The question is at which pressure the band gap of GeO2 (rutile) comes to 2.291 eV, within 0.040 eV. It is settled by PBEsol calculations run in VASP. The settings open to us are limited to 0, 5, 10 and 15 GPa.

Starting at 0 GPa: 1.560 eV. First run at an end of the range: too low. Remaining settings all lie on one side, and 10 GPa is next, with 2.057 eV. By a straight line through the last two points, the target lies at about 14.7 GPa. The run at 15 GPa, the closest setting available, gives 2.290 eV. 15 GPa meets the target with 2.290 eV, after three runs.

Runs described so far, listed in the order made:

```
pressure (GPa)  band gap (eV)
0                       1.560
10                      2.057
15                      2.290
```